### Strain along [100] under uniaxial stress needed for a target band gap of W3MoO12 (Cm)

This search varies the strain along [100] under uniaxial stress for W3MoO12 (Cm). The target band gap is 1.581 eV, within 0.030 eV. Each run is a calculation with r2SCAN in GPAW. The available settings are -2.4, -1.2, 0, +1.2 and +2.4 %. No other setting can be run.

The search starts at 0 %. The result is 1.512 eV. The value so far is too low. A second run follows at -1.2 %, to see which way to go. Result: 1.413 eV. A linear estimate from the last two runs gives about +0.8 %. The run is made at +1.2 %, the nearest setting. Result: 1.641 eV. No setting meets the tolerance. The neighbouring settings 0 % and +1.2 % give results on either side of 1.581 eV. Neither is close enough. The closest is +1.2 %, with 1.641 eV. A straight line between the two results reaches 1.581 eV at about +0.6 %.

The runs are collected in the table below. The order is that of execution.

| strain (%) | band gap (eV) |
|---|---|
| 0 | 1.512 |
| -1.2 | 1.413 |
| 1.2 | 1.641 |